## The electronic permittivity of crystals that contain oxygen and the choice of a candidate

One at a time, candidates from 10 crystals that contain oxygen are calculated with PBE in VASP until one shows an electronic permittivity of 5.287, within 0.100.

The minimum direct gap of every candidate is known from previous calculations and is collected in the following table.

```
candidate         minimum direct gap (eV)
Zr2HfTiO8 (Cmmm)                      2.5
SrHf2PbO6 (P4mm)                      3.5
LiNbO3 (R3c)                          3.6
ZrHf3O8 (I-42m)                       4.5
Mg2TiSnO6 (P4mm)                      2.6
Mg2ScTaO6 (Pmm2)                      2.8
Ti3SiO8 (C2/m)                        1.5
PbTiO3 (R3m)                          2.5
TiGe3O8 (C2/m)                        1.9
SiO2 (P4_12_12)                       5.5
```

Among crystals that contain oxygen, a larger minimum direct gap has mostly gone together with a lower electronic permittivity in earlier results, and the choice of candidates follows this trend.

First, SiO2 is calculated. Its electronic permittivity comes out as 2.220. The value falls short of the target, so the search moves to a smaller minimum direct gap, taking Mg2ScTaO6 (2.8 eV). Its result is 3.689. Too low a result calls for a smaller minimum direct gap. The choice falls on Ti3SiO8, whose minimum direct gap is 1.5 eV, and it gives 6.934. The value exceeds the target, so the search moves to a larger minimum direct gap, taking Mg2TiSnO6 (2.6 eV). Its result is 3.851. By a linear estimate, a minimum direct gap of about 2.1 eV should meet the target. Among the remaining crystals, TiGe3O8 lies nearest with 1.9 eV. Its result is 5.295. It is thus the crystal that was looked for.